The aim is to find the pressure that brings the volume per atom of PtSn4Te10 (P-3m1) to 28.759 Å³ within 0.200 Å³. We calculate this with rev-vdW-DF2 in VASP. We compute this quantity only at 0, 2, 4, 6 and 8 GPa.

The first run, at 0 GPa, gives 29.778 Å³.

So far the value is too high. The known trend that pressure lowers the volume per atom points toward 2 GPa, and the run there produces 28.743 Å³.

The result meets the tolerance, and no further runs are needed.

By interpolation between the runs, the exact target of 28.759 Å³ corresponds to about 1.97 GPa.